I want to find which of 9 crystals of space group P-3m1 that contain silver has a density of states near the Fermi level of 0.262 states/eV per atom, within 0.007 states/eV per atom. I calculate the density of states near the Fermi level for one candidate at a time with r2SCAN in VASP. Listing the mean nearest-neighbour distance of each candidate, taken from calculations done before:

\begin{tabular}{lr}
\hline
candidate & mean nearest-neighbour distance (Å) \\
\hline
InAg3 & 2.902 \\
Al3Ag2 & 2.583 \\
MgAl2AgAu2 & 2.698 \\
In3Ag2 & 2.869 \\
GaTlAg2O4 & 2.091 \\
AgPtBi2 & 2.854 \\
Ag2Sn3 & 2.876 \\
Ag2Pb3 & 2.994 \\
Ag2Bi3 & 3.011 \\
\hline
\end{tabular}

Among crystals of space group P-3m1 that contain silver, a larger mean nearest-neighbour distance has mostly gone with a higher density of states near the Fermi level in earlier results, so I let that guide the choice.

The first candidate is InAg3, and its density of states near the Fermi level comes out as 0.287 states/eV per atom. Too high. I moved to AgPtBi2, whose mean nearest-neighbour distance is smaller (2.854 Å), and got 0.343 states/eV per atom. The result for AgPtBi2 moved away from the target, against the rule of thumb, so the mean nearest-neighbour distance is not all that counts. To bring the value down I chose Al3Ag2, whose mean nearest-neighbour distance of 2.583 Å is smaller. Its result is 0.260 states/eV per atom. Close enough to 0.262 states/eV per atom. This is the one.